Finding a crystal with a chosen minimum direct gap among crystals of three elements

Task: among 13 crystals of three elements, find one with a minimum direct gap of 0.791 eV, within 0.050 eV. I compute one candidate at a time, using rev-vdW-DF2 in VASP. Each candidate's formation energy, taken from earlier calculations, is shown below.

| candidate | formation energy (eV/atom) |
|---|---|
| Y2Ge2Te5 (P-3m1) | -0.7905 |
| B2PN (Amm2) | -0.2916 |
| ZnSnO2 (Pmm2) | -1.2818 |
| PdPt3S8 (R-3m) | -0.4238 |
| Mo4TeSe7 (Cm) | -0.6217 |
| Bi2Te2S (Cm) | -0.2157 |
| PbSnS2 (Amm2) | -0.6102 |
| Ge2AsF (Pmn2_1) | -0.6559 |
| Al4Se3S (Cm) | -0.8003 |
| In4Se3S (Cm) | -0.5096 |
| Ge2Sb2S5 (P-3m1) | -0.3541 |
| Sc2Ge2Se5 (P-3m1) | -1.0288 |
| Cd3SnBr8 (P-6m2) | -0.9348 |

Among crystals of three elements, a higher formation energy has mostly gone with a smaller minimum direct gap in earlier results. This guides my choice.

1. I begin with Cd3SnBr8 and get a minimum direct gap of 1.824 eV.
2. That is above the target. Next is Bi2Te2S, with a higher formation energy of -0.2157 eV/atom. Result: 0.464 eV.
3. The last two results, joined by a straight line, point to a formation energy of about -0.3886 eV/atom. I pick Ge2Sb2S5, at -0.3541 eV/atom, and get 0.379 eV.
4. Ge2Sb2S5 went the wrong way, contrary to the rule of thumb. The formation energy does not decide everything. The search goes on. I need a higher value, so I go to a crystal with a lower formation energy. For Mo4TeSe7, with -0.6217 eV/atom, I get 1.066 eV.
5. A linear estimate gives a formation energy of about -0.5146 eV/atom. Among the remaining candidates, In4Se3S is closest with -0.5096 eV/atom. It gives 0.300 eV.
6. A straight line through the last two results puts the target at a formation energy of about -0.5815 eV/atom. Of those left, PbSnS2 comes nearest, at -0.6102 eV/atom. It gives 0.796 eV.

That matches 0.791 eV, so the search ends here.